Sifting through crystals that contain magnesium in pursuit of a given elastic constant C11

The task is to find, among 12 crystals that contain magnesium, one with an elastic constant C11 of 288.09 GPa, give or take 9.00 GPa. Candidates are calculated one by one with r2SCAN in the unnamed code. Earlier calculations already give the formation energy of each candidate, as the table below shows.

| candidate | structure | formation energy (eV/atom) |
|---|---|---|
| LiMgSb | P4/nmm | -0.60 |
| MgSiN2 | P3m1 | -0.99 |
| MgCd3Se2S2 | P3m1 | -0.99 |
| Y3MgN | Pm-3m | -0.85 |
| Mg2AsH | P4/mmm | -0.50 |
| LiMg | CsCl type | -0.05 |
| Ba2MgTeO6 | Fm-3m | -2.52 |
| MgSn2P2 | R-3m | -0.25 |
| LiMgBi | P4/nmm | -0.45 |
| Mg3TeS2 | P3m1 | -1.40 |
| CaMgHf2P4 | P4/mmm | -1.11 |
| MgSnO3 | R-3 | -2.31 |

For crystals that contain magnesium, past results indicate that the formation energy and the elastic constant C11 tend to move in opposite directions. A higher formation energy therefore points to a lower elastic constant C11, which informs the next choice.

The search opens with LiMg, and the result is 38.06 GPa. The result falls short, pointing to a crystal with a lower formation energy. We take MgSnO3, at -2.31 eV/atom, and obtain 307.63 GPa. To bring the value down, the next choice has a higher formation energy: Mg3TeS2, at -1.40 eV/atom, giving 79.75 GPa. That brings the search to a close, empty-handed. Both the rule used to pick candidates and the results in hand indicate that the crystal sought would have a formation energy in the range from -2.31 eV/atom to -1.40 eV/atom. There is, though, no candidate yet to be tried within that range. Across all three runs, the nearest figure was 307.63 GPa, for MgSnO3.